**The biaxial strain in the (0001) plane at which GaInTeSe (R3m) attains a given minimum direct gap**

To determine the biaxial strain in the (0001) plane at which GaInTeSe (R3m) attains a minimum direct gap of 0.31 eV, within 0.06 eV, a series of HSE06@PBE calculations was carried out in GPAW 26.7.0. The underlying structures are those obtained from an earlier relaxation with PBE+D3(BJ). Calculations are available only at -3, -1.5, 0 and +1.5 %, so the search is confined to these settings.

Starting at 0 %, the calculation gives 0.86 eV. To learn how the value responds, a second run at -3 % follows the first, too high, result. It gives 1.50 eV.

A straight line through the last two results reaches the target at about +2.6 %. The nearest available setting is +1.5 %, which gives 0.28 eV. This is close enough to the target of 0.31 eV, and the search ended after three runs.